# Volume per atom of CaZr3Pb2O9 (P4mm) as a function of biaxial strain in the (001) plane: locating a target value

This section determines, by PET-MAD-S 1.6 calculations in UPET 0.3.1, the biaxial strain in the (001) plane that brings the volume per atom of CaZr3Pb2O9 (P4mm) to 14.30 Å³ with a tolerance of 0.01 Å³. Only the settings -1.5, -1, -0.5 and 0 % are available for these runs.

At 0 %, the starting point, the result is 14.45 Å³. The value so far is too high. Since stretching a crystal usually gives it more volume, the next setting lies on the side this indicates, and -1 % gives 14.34 Å³.

A straight line through the last two runs reaches the target at about -1.36 %. The nearest available setting is -1.5 %, which gives 14.30 Å³. This falls within tolerance, so the search is complete after three runs.